# Search over biaxial strain in the (100) plane for a chosen mean nearest-neighbour distance of AlCu3Ag4 (Pmm2)

Target: a mean nearest-neighbour distance of 2.6503 Å for AlCu3Ag4 (Pmm2), within 0.0020 Å. Setting varied: biaxial strain in the (100) plane. Each run is calculated with r2SCAN in VASP. The set of permitted settings is limited to 0, +1, +2 and +3 %.

At 0 %, the first run yields 2.6396 Å. The result is too low, and because stretching a crystal usually moves its atoms apart, the search moves to +1 %. This run gives 2.6505 Å. The result matches the target 2.6503 Å within the tolerance, so no further runs are needed.